# Search for a specified substitution energy among tellurium-doped crystals that contain arsenic

Which of 14 tellurium-doped crystals that contain arsenic has a substitution energy of -0.321 eV, to within 0.050 eV? To answer this, the substitution energy is calculated for individual candidates in turn, using PET-MAD-S 1.6 in UPET 0.3.1.

Values of the change in volume per atom from earlier calculations are available for all candidates and are tabulated below.

| candidate | crystal structure | defect | change in volume (%) |
|---|---|---|---|
| Al3InSb2AsP | Pmm2 | Te-doped, cell of 32 atoms | 1.8 |
| Zn2Si2As3P | C2 | Te-doped, cell of 32 atoms | 2.6 |
| Ga6Sb3As2P | Cm | Te-doped, cell of 24 atoms | 0.9 |
| GaIn2Sb2As | P3m1 | Te-doped, cell of 36 atoms | 0.4 |
| AlGaSbAs | R3m | Te-doped, cell of 28 atoms | 0.5 |
| Al3In2As3P2 | R3m | Te-doped, cell of 30 atoms | 2.5 |
| MgCuAs | P4/nmm | Te-doped, cell of 24 atoms | 3.5 |
| Al2AsP | Cm | Te-doped, cell of 48 atoms | 1.1 |
| Al3As2P | Imm2 | Te-doped, cell of 30 atoms | 1.8 |
| In2SbAs | P4mm | Te-doped, cell of 32 atoms | 1.2 |
| BiAsSe | Pnma | Te-doped, cell of 24 atoms | 1.3 |
| Ga4SbAs3 | R3m | Te-doped, cell of 32 atoms | 2.3 |
| AlGa2As3 | Imm2 | Te-doped, +0.75% biaxial strain in the (001) plane, cell of 30 atoms | 1.4 |
| Ga3AsPN | P3m1 | Te-doped, cell of 24 atoms | 4.4 |

Earlier results for tellurium-doped crystals that contain arsenic show that those with a larger change in volume per atom mostly have a higher substitution energy. This guides the choice of the next candidate.

The search begins with Te-doped Al3InSb2AsP. Its substitution energy is calculated as 0.101 eV.

Since the result exceeds the target, the next candidate should have a smaller change in volume per atom. This is Te-doped GaIn2Sb2As (0.4 %), which gives -0.338 eV.

This is the crystal in question, and no further candidates are examined.